We looked for a crystal among 13 crystals that contain sulfur whose minimum direct gap is 3.054 eV, within 0.100 eV, calculating one candidate at a time using GLLB-SC in GPAW. The geometries used here come from an earlier relaxation with PBEsol, not with the method that produced the tabulated values. The candidates are listed below together with their mean atomic mass, which was already available.

```
candidate         mean atomic mass (u)
Sn2SeS3 (Ima2)                   68.76
Zn3BeS4 (P3m1)                   41.67
KS (P-62m)                       35.58
SiSnS4 (I-4)                     45.84
Cd4SiS6 (Cc)                     60.92
MgCd5S6 (P3m1)                   64.89
Cd3HgSeS3 (P3m1)                 89.12
ZnCd2S3 (Imm2)                   64.40
Zn4SeS3 (Pm)                     54.58
Na6AsPSe4S4 (P1)                 43.00
ZnHgS2 (P3m1)                    82.52
ZnCd7S8 (P3m1)                   69.30
SnPbTeS (R3m)                   121.39
```

Earlier data on crystals that contain sulfur point the way here. Those with a higher mean atomic mass mostly show a smaller minimum direct gap. The search begins with ZnCd7S8, which gives 2.486 eV. Since the value is too low, the next candidate should have a lower mean atomic mass. That is Zn4SeS3, at 54.58 u, and it yields 3.209 eV. The last two results, joined by a straight line, suggest a mean atomic mass of about 57.74 u. The nearest candidate still available is Cd4SiS6 at 60.92 u. It gives 3.014 eV. That matches the target of 3.054 eV, and the search ends with this crystal.